## Selecting from germanium vacancies by defect formation energy

This section searches 12 germanium vacancies for a defect formation energy of 3.2 eV, with a tolerance of 0.4 eV. We compute the defect formation energy of one candidate after another with PBE in the unnamed plane-wave code. Previous calculations provide the outward shift of the neighbours of all candidates, and the following table summarizes them.

| candidate | crystal structure | defect | mean outward shift of neighbours (Å) |
|---|---|---|---|
| GeSn3 | P-4m2 | Ge vacancy, −1.6% biaxial strain in the (001) plane, cell of 31 atoms | −0.51 |
| CaGe2O5 | P-1 | Ge vacancy (site 3 of 3), cell of 31 atoms | 0.17 |
| Si2GeO6 | C2 | Ge vacancy, cell of 35 atoms | 0.00 |
| GePb2 | I-4m2 | Ge vacancy, cell of 29 atoms | −0.54 |
| ZnCdGeSnO6 | R3 | Ge vacancy, cell of 39 atoms | 0.54 |
| Si3Ge2 | Imm2 | Ge vacancy (site 4 of 4), cell of 29 atoms | −0.23 |
| LaCu2Ge2 | I4/mmm | Ge vacancy, cell of 24 atoms | −0.17 |
| FeCu2GeS4 | I-42m | Ge vacancy, cell of 31 atoms | 0.04 |
| SiGe5Sn6 | Cm | Ge vacancy (site 4 of 5), cell of 23 atoms | −0.15 |
| SiGe2Pb | P3m1 | Ge vacancy (next to 1 Pb and 3 Si), cell of 31 atoms | −0.52 |
| TiNbSiGe | Cm | Ge vacancy, cell of 31 atoms | −0.08 |
| Si3Ge3N8 | Pm | Ge vacancy (site 2 of 3), cell of 41 atoms | 0.04 |

Earlier results for germanium vacancies show that those with a larger outward shift of the neighbours mostly have a higher defect formation energy. This guides the choice of candidates.

We begin with the Ge vacancy in GePb2, which gives 0.7 eV.

We are below the target and move to the Ge vacancy in Si3Ge2, whose outward shift of the neighbours of −0.23 Å is larger. This gives 3.0 eV.

The result meets the target of 3.2 eV, so this crystal is the one sought.